This search looked for a crystal among 16 arsenic interstitials whose defect formation energy was 2.03 eV to within 0.10 eV. Each candidate was calculated separately with PBEsol in the unnamed code. Values of maximum shift of a host atom for each candidate, taken from earlier calculations, were as follows.

| candidate | crystal structure | defect | max. shift of a host atom (Å) |
|---|---|---|---|
| In7Sb2As5 | Immm | As interstitial, cell of 29 atoms | 2.348 |
| CaMgZn4As4 | P2/m | As interstitial, cell of 31 atoms | 0.643 |
| ZrPdAs | P-62m | As interstitial, cell of 28 atoms | 1.232 |
| InAs | zinc blende | As interstitial, cell of 33 atoms | 1.375 |
| Al4As3P | Amm2 | As interstitial, cell of 65 atoms | 1.112 |
| Nb8As3P5 | Cm | As interstitial, cell of 33 atoms | 1.925 |
| AlGa10InAs2P10 | P1 | As interstitial, cell of 25 atoms | 1.050 |
| Ga3InAs4 | P-43m | As interstitial, cell of 33 atoms | 1.331 |
| CaFe2As2 | I4/mmm | As interstitial, cell of 26 atoms | 0.587 |
| Ga6InSb5As2 | R3m | As interstitial, cell of 43 atoms | 1.517 |
| Ba2ZnAsN | P2_1/m | As interstitial, cell of 31 atoms | 1.713 |
| ScAs | rock salt | As interstitial, cell of 33 atoms | 0.285 |
| AlIn6As7 | I-4m2 | As interstitial, cell of 29 atoms | 0.966 |
| Ti4As3 | I-43d | As interstitial, cell of 29 atoms | 0.796 |
| Ni2SbAs | P-6m2 | As interstitial, cell of 33 atoms | 2.078 |
| AlGa5As3P3 | Pm | As interstitial, cell of 25 atoms | 1.123 |

Among arsenic interstitials, a larger maximum shift of a host atom had mostly gone with a lower defect formation energy in earlier results, and the choice was guided by this. The search began with the As interstitial in Ba2ZnAsN, whose defect formation energy came out as 1.44 eV. The result was below the target, so the next candidate had a smaller maximum shift of a host atom. This was the As interstitial in InAs (1.375 Å), which gave 2.55 eV. A straight line through the last two results put the target at a maximum shift of a host atom of about 1.533 Å. Of the remaining candidates, the As interstitial in Ga6InSb5As2 came nearest, with 1.517 Å, and it gave 1.91 eV. Outcome of the search: no match. Following the results and the rule used to choose candidates, the maximum shift of a host atom of the wanted crystal was expected to lie between 1.375 Å and 1.517 Å. No untried candidate was in that window. The closest value, 1.91 eV, came from the As interstitial in Ga6InSb5As2.